Finding the biaxial strain in the (010) plane at which Ti3NbO8 (P2/m) has the required strain normal to the plane

For Ti3NbO8 (P2/m), the biaxial strain in the (010) plane that gives a strain normal to the plane of 0.365 %, within 0.080 %, is sought here with SevenNet-l3i5 in SevenNet. The accessible settings are limited to -1, -0.5, +0.5 and +1 %, and no intermediate values can be run.

The search starts at +1 %, which gives -0.737 %.

Because a crystal that is stretched in a plane usually gets thinner across it, a value that is too low indicates which side to search next. The choice is -0.5 %, giving 0.397 %.

Here the result falls within the tolerance, which concludes the search.

An interpolation between the runs places exactly 0.365 % at about -0.458 %.